Selection of a crystal with a given ionisation energy from a set of single layers

Calculations with PBE+SOC in GPAW are used to find, among 10 single layers, a crystal whose ionisation energy equals 5.61 eV to within 0.06 eV. Only one candidate is calculated at a time. All calculations were performed on structures previously relaxed with PBEsol. The band gap of each candidate, known from earlier calculations, is listed in the following table.

\begin{tabular}{lr}
\hline
candidate & band gap (eV) \\
\hline
MoS2 & 1.71 \\
CaHI & 3.62 \\
ZnCdF4 & 3.96 \\
Zr2SeS3 & 0.69 \\
Hf2Se3S & 0.36 \\
CaHCl & 3.90 \\
Hf2SeS3 & 0.73 \\
CaHBr & 4.19 \\
MgO & 2.98 \\
HfSeS & 0.45 \\
\hline
\end{tabular}

For single layers, a larger band gap has been found in earlier results to go mostly with a higher ionisation energy, and the selection was guided accordingly. A first calculation is performed for MoS2 and yields an ionisation energy of 5.86 eV. With the result above the target, Hf2SeS3 is selected next for its smaller band gap of 0.73 eV. This yields 5.84 eV. This result is too high, so a crystal with a smaller band gap is taken next: Hf2Se3S, with a band gap of 0.36 eV. It gives 5.38 eV. A straight line through the last two results places the target at a band gap of about 0.55 eV. Of the remaining candidates, HfSeS (0.45 eV) comes closest and gives 5.58 eV. This crystal is thus the one sought, and no further candidates were calculated. In total, four runs were made.